The target is a volume per atom of 32.186 Å³ for Te (P3_121), within 0.020 Å³. The setting to vary is the strain along [11-20] under uniaxial stress. Each run uses PBE+D3(BJ) in VASP. The search is limited to the settings -1.5, -0.75, 0, +0.75 and +1.5 %.

The search begins at 0 %. This gives 32.026 Å³.
The value so far is too low. We know that stretching a crystal usually gives it more volume. The next setting is therefore +0.75 %. It gives 32.142 Å³.
The step helped, but not enough. We continue to +1.5 %. This gives 32.252 Å³.
The target 32.186 Å³ lies between the results for +0.75 % and +1.5 %. No setting exists between these two. Neither result is within the tolerance. The best available is +0.75 %, giving 32.142 Å³. A line through both results meets the target at roughly +1.05 %.